The question is which of 13 crystals of space group Imm2 has a minimum optical phonon frequency of 37 cm⁻¹, within 2 cm⁻¹. The minimum optical phonon frequency was calculated for one candidate at a time, with PET-OMAD-S+D3(BJ) in UPET 0.3.1.

The table below gives the mean nearest-neighbour distance of the candidates, taken from earlier calculations.

| candidate | mean nearest-neighbour distance (Å) |
|---|---|
| Hf3Si3N8 | 1.8624 |
| AlGaInAs3 | 2.4659 |
| Zn5Te2Se2S | 2.4324 |
| AlGaInP3 | 2.3757 |
| Al3SbAsP | 2.4400 |
| AlGa2As3 | 2.4289 |
| GaIn2AsN2 | 2.0932 |
| GaIn2N3 | 2.0082 |
| In3SbAsP | 2.6086 |
| AlIn2SbAs2 | 2.5690 |
| GaIn2As3 | 2.4900 |
| GaIn2AsP2 | 2.4131 |
| GaIn2Sb3 | 2.6751 |

Among crystals of space group Imm2, a larger mean nearest-neighbour distance has generally gone together with a lower minimum optical phonon frequency in earlier results. The selection here is guided accordingly.

1. The first candidate is GaIn2N3, with a calculated minimum optical phonon frequency of 100 cm⁻¹.
2. Since the result is above the target, I chose a crystal with a larger mean nearest-neighbour distance, namely GaIn2Sb3 (2.6751 Å), which gave 37 cm⁻¹.

This crystal is therefore the one that was sought.